Search over biaxial strain in the (0001) plane for a target in-plane stress in NbB2 (P6/mmm)

We search for the biaxial strain in the (0001) plane at which the in-plane stress of NbB2 (P6/mmm) reaches −14.28 GPa within 1.00 GPa, using PBEsol calculations in VASP. The available settings are limited to -2.4, -1.2, +1.2 and +2.4 %.

Our starting point is −1.2 %, with a result of −7.25 GPa.

So far the result is too high. From physics, more stretching needs more tensile stress. This points to −2.4 %, and the run gives −14.23 GPa.

This satisfies the tolerance, and the search concludes.